Finding the biaxial strain in the (001) plane that gives WAs2 (C2/m) a chosen density

At what biaxial strain in the (001) plane does the density of WAs2 (C2/m) come to 10.86 g/cm³, within 0.01 g/cm³? I answered this with r2SCAN calculations in the unnamed plane-wave code. In practice, runs were possible at the following settings and no others: -1, -0.5, 0, +0.5 and +1 %.

The search began with a run at -1 %, giving 11.01 g/cm³. It is known that stretching a crystal usually lowers its density. As the result up to this point was too high, this pointed towards -0.5 %, which gave 10.93 g/cm³. A linear estimate based on the last two runs gives about -0.06 %. The nearest available setting is 0 %, and there the result is 10.86 g/cm³. This is within the tolerance, so the search ended here.